The question considered is which pressure brings the density of CuSiO3 (Pmn2_1) to 3.977 g/cm³, with a tolerance of 0.010 g/cm³. It is answered by r2SCAN+D4 calculations in the unnamed code. The search is restricted to the computed settings, namely 0, 0.5, 1, 1.5 and 2 GPa.

The run at 0 GPa, the first of the series, gives 3.919 g/cm³.

As pressure raises the density, and the value obtained so far was too low, the search continued with 1 GPa. The result was 4.026 g/cm³.

On a straight line through the last two results, the target lies at approximately 0.54 GPa. At 0.5 GPa, the closest available setting, the value is 3.974 g/cm³.

This meets the target: at 0.5 GPa, the value is 3.974 g/cm³.